### How I found the biaxial strain in the (0001) plane for a chosen maximum zone-centre phonon frequency without LO shift in MgZnSeS (P3m1)

I wanted to find the biaxial strain in the (0001) plane at which MgZnSeS (P3m1) has a maximum zone-centre phonon frequency without LO shift of 326.4 cm⁻¹, give or take 0.8 cm⁻¹, and used PBE in VASP 6.6.1 to get there. Keep in mind that I can only compute at -1.5, 0, +1.5 and +3 %.

My first run was at 0 %, which gives 332.6 cm⁻¹.

This is above the target, but one run isn't enough to know where to go, so the second run was at -1.5 %, giving 338.8 cm⁻¹.

The straight line through the last two results hits the target around +1.5 %. The closest setting is +1.5 %, and that gives 326.9 cm⁻¹.

Since this is within the tolerance, I ended the search here.